You wanted to know which of the 15 crystals of space group P-6m2 has a maximum atomic spin moment of 3.005 μB, within 0.100 μB. Since the maximum atomic spin moment has to be calculated for one candidate at a time, I ran them one after another with PBEsol in SIESTA. The table below lists the density of states near the Fermi level of each candidate, taken from earlier calculations.

| candidate | DOS within 0.2 eV of the Fermi level (states/eV per atom) |
|---|---|
| Co3NiCu3Hg | 0.861 |
| Ca3VAs2C | 0.559 |
| Co3Ge2 | 0.987 |
| Mn4HgPb | 0.858 |
| NbCrN2 | 0.659 |
| Mn2AlAs3 | 0.598 |
| InCo3NiCu3 | 0.989 |
| Y2MoN2O2 | 0.296 |
| MnIn2FeO6 | 0.149 |
| InCo4Bi | 1.762 |
| Cr2SbTe | 0.543 |
| Y2MnFeO6 | 0.286 |
| CrNi3 | 1.488 |
| Cs2TiPCl | 0.555 |
| NbCrSe2 | 0.400 |

Among crystals of space group P-6m2, a higher density of states near the Fermi level has mostly gone with a smaller maximum atomic spin moment in earlier results, which helped decide which candidate to try.

I started with InCo3NiCu3, whose maximum atomic spin moment came out at 1.432 μB.

To bring the value up, the next candidate needed a lower density of states near the Fermi level, so I took Cr2SbTe (0.543 states/eV per atom), which gave 3.030 μB.

This is therefore the crystal the search was meant to find, reached after two runs.